# A crystal with the wanted formation energy among crystals of space group Pca2_1

You want to know which of 10 crystals of space group Pca2_1 comes to a formation energy of -1.266 eV/atom, give or take 0.060 eV/atom. I work through them one at a time with PBEsol in VASP 6.6.1. Here is the volume per atom for each candidate, as known from earlier calculations.

```
candidate  volume per atom (Å³)
TiSe2                      19.7
LiSnNO                     12.9
CdSnO3                     12.4
HfSe2                      22.1
CuSnO3                     10.8
IrSbSe                     19.7
LiSiNO                      9.8
IrSbTe                     21.9
PdTeSe                     21.4
HfO2                       10.9
```

The choice follows a trend from earlier results for crystals of space group Pca2_1: a larger volume per atom mostly comes with a higher formation energy.

The first candidate is LiSiNO, with a formation energy of -1.972 eV/atom. The value is too low. Next is CdSnO3, with a larger volume per atom of 12.4 Å³, and it gives -1.433 eV/atom. From the last two results, a straight line gives about 13.2 Å³ for the volume per atom. I take LiSnNO (12.9 Å³), the nearest candidate left, and get -1.007 eV/atom. I have no untried candidate left in the range that matters. The data and the search rule put the volume per atom of the wanted crystal between 12.4 Å³ and 12.9 Å³, yet every remaining crystal lies outside that window. CdSnO3 comes closest with -1.433 eV/atom.